To find out at which share of Si replaced by Ge the lattice parameter b of TiNbSi4 (Amm2) equals 3.5122 Å within 0.0020 Å, a series of PET-OMAD-S runs was made in UPET. Runs exist for 0, 5, 12.5 and 25 % and for no other settings.

At 25 %, the first result is 3.5497 Å.

An extreme setting was tried first. The value there is too high. Only one direction is left open. Setting 5 % is run next. It yields 3.5195 Å.

A straight line through the last two runs reaches the target at about 0.2 %. The nearest available setting is 0 %, which gives 3.5130 Å.

It is within the tolerance, so the search is done after three runs.

Here are all the runs described above, in the order they were made.

| share replaced (%) | b (Å) |
|---|---|
| 25 | 3.5497 |
| 5 | 3.5195 |
| 0 | 3.5130 |